The task is to find the share of In replaced by Al at which InN (zinc blende) has a mean nearest-neighbour distance of 1.9080 Å, within 0.0100 Å, using PET-OMat-S in UPET. The choice is limited to 0, 25, 50, 75 and 100 %, since runs are possible only there.

At 75 %, the first run gives 1.9533 Å. This is too high, and one run does not show which way to go, so a second run follows at 25 %. It gives 2.0259 Å.

The step moved away from the target. Going to the other side, at 100 %, gives 1.9062 Å. The result is within the tolerance, and no further run is needed.

The table below lists all runs in the order in which they were made.

```
share replaced (%)	mean nearest-neighbour distance (Å)
75	1.9533
25	2.0259
100	1.9062
```